Determination of the strain along [100] under uniaxial stress that sets the transverse strain of MgZn4CdO6 (Cm)

The aim is to find the strain along [100] under uniaxial stress at which MgZn4CdO6 (Cm) has a transverse strain of −0.51 %, within 0.06 %. The transverse strain is calculated with MACE-MPA-0+D3(BJ) in MACE. Only the settings -1.5, -0.75, +0.75 and +1.5 % are accessible to the calculations.

Starting point: +0.75 %, with a result of −0.27 %. The current value is too high. Since a crystal that is stretched in one direction usually shrinks across it, the next run moves to +1.5 %, which gives −0.55 %. The result matches −0.51 % within the tolerance. The search ends here.